Runs with r2SCAN in GPAW 26.7.0 determine at which share of Na replaced by Ag the volume per atom of Na2Se (antifluorite) equals 23.72 Å³, within 0.20 Å³. The search is limited to the settings 0, 37.5, 62.5 and 100 %.

Starting at 100 %, the calculation gives 21.83 Å³. Because the first run already sits at an extreme setting and its value is too low, the search can only move in one direction. The next run takes 37.5 % and yields 23.67 Å³. That is within the tolerance, which ends the search after two runs.